I looked for the pressure that brings the lattice parameter c of ZnAg2SnS4 (I-42m) to 12.214 Å, within 0.010 Å, using HSE06 in VASP 6.6.1. Runs are limited to 0, 1.5, 3, 4.5 and 6 GPa, and no other settings are available.

I started at 4.5 GPa and got 12.034 Å. The value so far is too low. Since pressure usually shortens the lattice parameters, the next setting to try is 3 GPa, which gave 12.085 Å.

Drawing a straight line through the last two results puts the target at roughly -0.8 GPa. The closest available setting, 0 GPa, gives 12.215 Å. This one is inside the tolerance, which ends the search.